# Screening crystals that contain sulfur by effective hole mass

The task is to find, among 11 crystals that contain sulfur, a crystal whose effective hole mass is 1.78 mₑ to within 0.06 mₑ. I run PBEsol calculations in GPAW for one candidate after another. For the structures themselves I relied on a prior relaxation with PBE.

From earlier calculations I already know the band gap of each candidate:

```
candidate   structure  band gap (eV)
ZrSn3S8          R-3m          0.570
Zn2Cd2SeS3         Pm          0.746
LiNbS3            R3c          0.794
MgPbSeS           R3m          0.712
MgPb2SeS2        P3m1          0.523
AlInCu2S4       P-3m1          1.310
In2SeS         Pmn2_1          1.185
Sr2PtSO6         I4/m          1.333
MnCdS2         Pmn2_1          0.309
NaGaP2S7           C2          1.894
Zn3HgS4          P3m1          0.662
```

I choose the next candidate using a trend from earlier results: in crystals that contain sulfur, a larger band gap mostly comes with a larger effective hole mass.

For Zn2Cd2SeS3, the first crystal I calculate, the result is 0.30 mₑ. That is too low, so I turn to a crystal with a larger band gap: Sr2PtSO6, whose band gap is 1.333 eV. It gives 1.74 mₑ. So this is the crystal the search was after, and I stop here.